Here I determine, with SCAN calculations in VASP, the biaxial strain in the (001) plane at which ScN (rock salt) has a band gap of 0.177 eV within 0.007 eV. I can give results for -2.25, -1.5, -0.75 and 0 % only, since these are the settings at which runs are possible.

Starting at 0 %, I get 0.311 eV.

At the extreme setting used first, the computed value is too high. The remaining settings lie on a single side, and -0.75 % is taken next. It gives 0.268 eV.

Drawing a straight line through the last two results, I expect the target at about -2.34 %. At -2.25 %, the nearest setting, I get 0.180 eV.

This falls within the tolerance, so I ended the search.